Which of 9 crystals of four elements has a minimum direct gap of 1.785 eV, within 0.090 eV? The minimum direct gap is computed one candidate at a time with PBE in VASP.

Earlier calculations give the formation energy of each candidate:

| candidate | formation energy (eV/atom) |
|---|---|
| LaTaPb2O6 (R3) | -2.32 |
| LuScTa2Se8 (Cm) | -0.93 |
| MgCd2Se2S (P-3m1) | -0.72 |
| AlGa2SbP2 (Cm) | -0.34 |
| ScAlGa2N4 (P3m1) | -0.94 |
| ZrSiGe2O6 (Amm2) | -2.15 |
| ZrTiN2O (Cc) | -1.98 |
| RbKIBr (P4/mmm) | -1.70 |
| Li6LaYAs4 (P2/m) | -1.02 |

The choice uses a trend from earlier results for crystals of four elements: where the formation energy is higher, the minimum direct gap is mostly smaller.

1. I started with MgCd2Se2S. Its minimum direct gap comes out as 0.948 eV.
2. As the value fell short of the target, Li6LaYAs4, whose formation energy is lower at -1.02 eV/atom, was calculated next and gave 0.761 eV.
3. The result of Li6LaYAs4 moved away from the target, so the formation energy is only part of the picture. As the value fell short of the target, ZrTiN2O, whose formation energy is lower at -1.98 eV/atom, was calculated next and gave 1.836 eV.

This crystal fits, so the search stops.